## Search for a target shear modulus among crystals that contain barium

The aim is to identify, among 16 crystals that contain barium, a crystal whose shear modulus is 25.2 GPa to within 3.0 GPa. Candidates are calculated one after another with MACE-MPA-0 using MACE 0.3.16. Earlier calculations give the following values of formation energy for the candidates.

```
candidate,formation energy (eV/atom)
BaSr2Hf3O9 (Cmmm),-3.523
Ba4TeSe3 (Pm-3m),-1.964
BaSrRu2O6 (Fm-3m),-1.870
Ba2NbBiO6 (Fm-3m),-2.569
Ba3LaTaAl3O12 (Amm2),-3.069
BaCaAl7Ga (P2),-0.226
Ba3Ni (Cmmm),0.057
Ba3Ta2SnO9 (P-3m1),-2.845
BaNaCePO6 (F-43m),-2.628
BaSrSb2O6 (Cm),-2.169
BaSnO3 (cubic perovskite),-2.329
BaHfGa2O6 (P4/mmm),-2.317
BaMgS2 (R-3m),-1.616
Ba4Zr2SnPbO12 (I4/mmm),-2.731
Ba2TaNbO6 (P4/mmm),-2.963
Ba4Se3S (Pm-3m),-2.052
```

Among crystals that contain barium, a higher formation energy has mostly gone with a lower shear modulus in earlier results, and the search uses this as a guide.

For BaSrRu2O6, the first crystal calculated, the shear modulus is 61.0 GPa. To bring the result down, a crystal with a higher formation energy is chosen, namely BaCaAl7Ga at −0.226 eV/atom, and it yields 22.3 GPa. As the result falls within the tolerance, this crystal is the one the search was for.